The question considered is which biaxial strain in the (111) plane brings the volume per atom of Ni2AgSn (Heusler) to 15.080 Å³, with a tolerance of 0.030 Å³. It is answered by PBE calculations in VASP 6.6.1. The search is restricted to the computed settings, namely 0, +0.8, +1.6 and +2.4 %.

Starting at +1.6 %, the value obtained is 15.146 Å³.

As stretching a crystal usually gives it more volume, and the value obtained so far was too high, the search continued with +0.8 %. The result was 14.988 Å³.

Between the adjacent settings +0.8 % and +1.6 % the result passes 15.080 Å³, but neither setting gives a value within the tolerance. The best available is +1.6 %, which gives 15.146 Å³. Interpolating linearly between the two suggests that the target would be reached near +1.27 %.